### Required pressure for a target volume per atom in Mg2SiO4 (Pnma)

The volume per atom of Mg2SiO4 (Pnma) depends on the pressure. Target: 10.467 Å³, tolerance 0.020 Å³. Each run is a rigid-ion Morse calculation in LAMMPS. Runs are possible at 0, 1.5, 3, 4.5 and 6 GPa only.

Start at 0 GPa. Result: 10.585 Å³. It is known that pressure lowers the volume per atom. The value is too high, so 1.5 GPa is the next setting. It gives 10.458 Å³.

The target was 10.467 Å³. This result is within the tolerance, so the search stops. An exact 10.467 Å³ would fall near 1.39 GPa, interpolated between runs.